## Crystal selection by band gap among crystals of space group R3 that contain selenium

This search determines which of 11 crystals of space group R3 that contain selenium reaches a band gap of 2.198 eV within 0.090 eV. The band gap is obtained with r2SCAN in GPAW, for one candidate per run.

Values of formation energy for all candidates are available from earlier calculations and are given in the table.

```json
[
  {"candidate": "Zn3Se2S", "formation energy (eV/atom)": -0.89},
  {"candidate": "K6NbPSe8", "formation energy (eV/atom)": -1.17},
  {"candidate": "K6NbSbSe8", "formation energy (eV/atom)": -1.18},
  {"candidate": "Pd4SeS7", "formation energy (eV/atom)": -0.28},
  {"candidate": "Ge7Te6Se", "formation energy (eV/atom)": -0.05},
  {"candidate": "Na2TaNbSe6", "formation energy (eV/atom)": -0.89},
  {"candidate": "Zn3SeS2", "formation energy (eV/atom)": -0.95},
  {"candidate": "Pd4Se3S5", "formation energy (eV/atom)": -0.27},
  {"candidate": "K6TaNbSe8", "formation energy (eV/atom)": -1.33},
  {"candidate": "Pd4TeSe7", "formation energy (eV/atom)": -0.28},
  {"candidate": "Cd3SeS2", "formation energy (eV/atom)": -0.80}
]
```

The choice is guided by earlier results for crystals of space group R3 that contain selenium: in these, the band gap is mostly smaller where the formation energy is higher.

1. Starting with Pd4TeSe7, the calculation yields a band gap of 0.000 eV.
2. To raise the result, K6TaNbSe8 is chosen, whose formation energy is lower (-1.33 eV/atom). Its value is 2.172 eV.

The search is complete: the crystal sought has been identified after two runs.